## Search over share of In replaced by Ga for a target lattice parameter c in In (I4/mmm)

Calculations with r2SCAN+D3(BJ) in the unnamed code determine at which share of In replaced by Ga the lattice parameter c of In (I4/mmm) comes to 4.39 Å within 0.03 Å. The available settings are limited to 0, 37.5, 50, 87.5 and 100 %.

The search begins at 37.5 %, which gives 4.83 Å.

The result lies above the target, so we probe 50 % to see which way the value moves. This run gives 4.76 Å.

The value moves toward the target but does not reach it. We go further, to 87.5 %, and obtain 4.52 Å.

The direction is right but the step too small, so the next run uses 100 % and gives 4.40 Å.

This lies within the tolerance of the target, and the search ends here.

We summarize all of these runs in the table below, listed in the order in which they ran.

```json
[
  {"share replaced (%)": 37.5, "c (Å)": 4.83},
  {"share replaced (%)": 50, "c (Å)": 4.76},
  {"share replaced (%)": 87.5, "c (Å)": 4.52},
  {"share replaced (%)": 100, "c (Å)": 4.40}
]
```